For ZrTe2 (CdI2 type), the biaxial strain in the (0001) plane is sought at which a Fermi velocity of 4.862 ×10⁵ m/s is obtained, with a tolerance of 0.050 ×10⁵ m/s. All runs were carried out with PBE+D3(BJ) in GPAW. The settings accessible to the calculations are restricted to -2, -1, 0, +1 and +2 %.

The search is started at 0 %, which yields 5.423 ×10⁵ m/s. A second run is required because the first value lies above the target and a single point does not indicate the direction. At -1 %, 5.678 ×10⁵ m/s is obtained. A linear estimate from the last two runs places the target at about +2.2 %. The calculation is therefore performed at +2 %, the closest available setting, and yields 4.848 ×10⁵ m/s. This is within the tolerance of the target, 4.862 ×10⁵ m/s, and the search was ended after three runs.